Finding the share of Sn replaced by Pb that gives SnSe (rock salt) the wanted density

Which share of Sn replaced by Pb gives SnSe (rock salt) a density of 6.83 g/cm³, within 0.10 g/cm³? Calculations with PET-OMAD-S in UPET 0.3.1 will tell us. The runs available to us cover 0, 25, 50, 75 and 100 %, and nothing in between.

The first run, at 50 %, gives 7.32 g/cm³. That's too high, and from one run we can't tell which way to move, so the next run is at 75 %. It gives 7.84 g/cm³. A straight line through the last two runs hits the target at about 26 %. The nearest available setting is 25 %, and there we get 6.80 g/cm³. That is within the tolerance, so we stop.